### Which of the crystals that contain aluminium has the wanted formation energy

Our goal is a formation energy of -0.924 eV/atom, within 0.100 eV/atom, among 10 crystals that contain aluminium. We run SevenNet-l3i5 in SevenNet on one candidate at a time.

For each candidate, the volume per atom is known from previous calculations:

| candidate | volume per atom (Å³) |
|---|---|
| YSc2Al3O9 (Cmmm) | 10.0 |
| YAl (CsCl type) | 23.4 |
| LaLuAl2O6 (R32) | 10.6 |
| Al3As3N8 (Pm) | 12.1 |
| LuScAl2O6 (P2_1/c) | 11.3 |
| Al2NiRh (P4/mmm) | 13.0 |
| NbAlSiGeO8 (I-4m2) | 10.5 |
| Al4CuSnO8 (C2/m) | 10.6 |
| AlSb3As4 (Pmm2) | 25.3 |
| LaAl2BiO6 (P4_2/mcm) | 11.1 |

Within crystals that contain aluminium, earlier results link the two properties. Crystals with a larger volume per atom mostly have a higher formation energy, and we pick the next candidate with this in mind.

We start with LaLuAl2O6, which gives -3.287 eV/atom. To bring the result up, we choose AlSb3As4, whose volume per atom of 25.3 Å³ is larger. Its result is -0.051 eV/atom. Since the result is too high, the next candidate should have a smaller volume per atom. We take YAl (23.4 Å³) and get -0.438 eV/atom. Too high. We pick Al2NiRh, whose volume per atom is smaller at 13.0 Å³, and obtain -0.866 eV/atom. This crystal meets the target of -0.924 eV/atom within the tolerance, so we stop after four runs.